This part of the report searches 11 lanthanum-doped crystals for one with a change in volume per atom of -1.8 %, within 0.2 %, and the change in volume per atom of each candidate is calculated in turn with PBEsol in VASP 6.6.1. The table below gives the distance to the site's neighbours for each candidate, taken from earlier calculations.

| candidate | crystal structure | defect | mean distance to neighbours (Å) |
|---|---|---|---|
| YTaBe2Si2 | P-3m1 | La-doped, cell of 24 atoms | 3.0080 |
| BaRh2 | cubic Laves | La-doped, cell of 24 atoms | 3.1822 |
| Ba2CaWO6 | I4/m | La-doped, cell of 30 atoms | 2.8998 |
| SrLi2 | cubic Laves | La-doped, cell of 48 atoms | 3.7172 |
| SrTiO3 | I4/mcm | La-doped, cell of 40 atoms | 2.7113 |
| BaB6 | Pm-3m | La-doped, cell of 28 atoms | 3.0929 |
| YNi | Pnma | La-doped, cell of 32 atoms | 2.8952 |
| CeMo2Si2C | Cmmm | La-doped, +1% biaxial strain in the (110) plane, cell of 24 atoms | 2.7152 |
| Y | hcp | La-doped, cell of 36 atoms | 3.5591 |
| Ba2ZrSnO6 | P4/mmm | La-doped, cell of 40 atoms | 2.2504 |
| YNi2B2C | I4/mmm | La-doped, cell of 30 atoms | 2.5937 |

For lanthanum-doped crystals, earlier results indicate that a larger distance to the site's neighbours usually goes together with a smaller change in volume per atom. This helped in deciding which candidate to try.

The first candidate is La-doped Ba2ZrSnO6, whose change in volume per atom comes out as 3.6 %.

This is too high, so the next candidate should have a larger distance to the site's neighbours: La-doped Y, with a distance to the site's neighbours of 3.5591 Å, which gives 0.4 %.

The value is above the target, so the search moves to a candidate with a larger distance to the site's neighbours. This is La-doped SrLi2, whose distance to the site's neighbours is 3.7172 Å, and it gives -1.8 %.

This value is sufficiently close to the target, so this crystal is the one the search was aiming for.